The thickness of a film with (010) faces at which Ta3CN2 (Cm) has a density of states near the Fermi level of 0.539 states/eV per atom (tolerance 0.020 states/eV per atom) is determined from a series of PBEsol calculations with SIESTA 5.4.2. Calculations are available only at 4.4, 5.9, 7.4 and 8.9 Å.

The search begins at 8.9 Å with a result of 0.463 states/eV per atom. The value from the first run, taken at the outermost setting, was too low. This left one side of the range open, and 7.4 Å was tried next, with the result 0.537 states/eV per atom. This satisfies the tolerance for the target value 0.539 states/eV per atom, and the search ends after two runs.